Among 11 sulfur vacancies in crystals that contain sulfur, one is sought whose defect formation energy equals 1.9 eV to within 0.1 eV. Calculations with PET-MAD-S 1.6+D3(BJ) in UPET 0.3.1 are made for a single candidate at a time. The candidates and their maximum shift of a host atom, as obtained in earlier calculations, are tabulated below.

```
candidate	crystal structure	defect	max. shift of a host atom (Å)
W2SeS3	P3m1	S vacancy (site 3 of 3), cell of 23 atoms	0.06
Al4TeSe2S	P3m1	S vacancy, cell of 31 atoms	0.17
GaS	R-3m	S vacancy, cell of 27 atoms	0.33
Sb4Se3S3	Pm	S vacancy (site 2 of 6), cell of 39 atoms	0.77
Mo4Te3S5	Cm	S vacancy (site 5 of 5), cell of 23 atoms	0.19
Mg3Zn2S5	I4/mmm	S vacancy (next to 4 Mg and 2 Zn), cell of 49 atoms	0.24
WMoSe2S2	P3m1	S vacancy (next to 3 Mo), cell of 23 atoms	0.05
Sb4Te3S3	–	S vacancy (3-fold site), sheet, cell of 19 atoms	0.21
Hf2SnSe3S3	P3m1	S vacancy (site 2 of 3), cell of 62 atoms	0.63
WMo3Se5S3	P3m1	S vacancy (site 3 of 3), cell of 35 atoms	0.21
PtSnS4	P2/m	S vacancy (next to 2 Pt and 1 Sn), −2.25% biaxial strain in the (001) plane, cell of 23 atoms	0.27
```

For sulfur vacancies in crystals that contain sulfur, previous results indicate that the defect formation energy is mostly lower where the maximum shift of a host atom is larger, and the search makes use of this.

The S vacancy in Al4TeSe2S is taken first, and its defect formation energy is 4.6 eV. This is too high, so a crystal with a larger maximum shift of a host atom comes next: the S vacancy in Hf2SnSe3S3, whose maximum shift of a host atom is 0.63 Å. It gives 2.3 eV. Linear estimate from the last two results: maximum shift of a host atom about 0.71 Å. Closest remaining candidate: the S vacancy in Sb4Se3S3, at 0.77 Å. Result: 1.9 eV. The result is within tolerance of the target, which identifies this as the crystal sought.